WSiC2 (P6_3mc): finding the thickness of a film with (10-10) faces that gives a target mean nearest-neighbour distance

This study searches for the thickness of a film with (10-10) faces that brings the mean nearest-neighbour distance of WSiC2 (P6_3mc) to 1.9100 Å, to within 0.0020 Å, using PBE calculations in GPAW 26.7.0. Only the settings 5.4, 8.1, 10.8 and 13.4 Å were available for the runs.

The search begins at 8.1 Å, with a result of 1.8970 Å. This is too low, and a single run does not show which direction to go, so a second run is made at 5.4 Å. It gives 1.8652 Å. The last step took the value further from the target, so 10.8 Å, on the other side, is tried next, with a result of 1.9004 Å. The result moved toward the target without reaching it, and we continue to 13.4 Å, which yields 1.9094 Å. The result lies within the tolerance, and the search is complete after four runs.